Our goal is a density of 8.658 g/cm³, within 0.300 g/cm³, among 15 crystals that contain cobalt. We run PBE in VASP 6.6.1 on one candidate at a time. We already know the mean atomic mass of all candidates. Here it is:

```
candidate   structure  mean atomic mass (u)
Fe3Co3AsP2         Pm                    53
CoSbS          Pmn2_1                    71
CoNi2Ru          C2/m                    69
VCo2Ni2Si3         Pm                    46
FeCo3            C2/m                    58
Co2Cu4PtRu       P4mm                    84
CoNiSi2          P2_1                    43
MnFe2CoPt2       P2/m                   103
Fe3Co2Pt        P-3m1                    80
CoNiMoSi6        I4mm                    42
MnFe3Co2        P-3m1                    57
MnCoNi2          Pmmm                    58
Co3Ni2Pt2      I4/mmm                    98
TaCo2W2        I4/mmm                   133
Co3NiSi4         P2_1                    43
```

Within crystals that contain cobalt, earlier results link the two properties. Crystals with a higher mean atomic mass mostly have a higher density, and we pick the next candidate with this in mind. Our first candidate, Co3Ni2Pt2, gives a density of 13.083 g/cm³. Since the result is too high, the next candidate should have a lower mean atomic mass. We take FeCo3 (58 u) and get 8.697 g/cm³. This crystal meets the target of 8.658 g/cm³ within the tolerance, so we stop after two runs.